### Ga3InSb4 (Amm2): solving for the pressure at a wanted volume per atom

Calculations with r2SCAN in VASP were used to find the pressure at which the volume per atom of Ga3InSb4 (Amm2) is 29.850 Å³, within 0.100 Å³. The setting can only take the values 0, 1, 2 and 4 GPa.

Starting at 0 GPa gives 30.457 Å³. The value so far is too high. Since pressure lowers the volume per atom, the next setting to try is 2 GPa, which gives 29.323 Å³.

The last two runs, joined by a straight line, reach the target at roughly 1.1 GPa. At 1 GPa, the nearest possible setting, the result is 29.843 Å³. The target was 29.850 Å³, and this result is within the tolerance, which ends the search.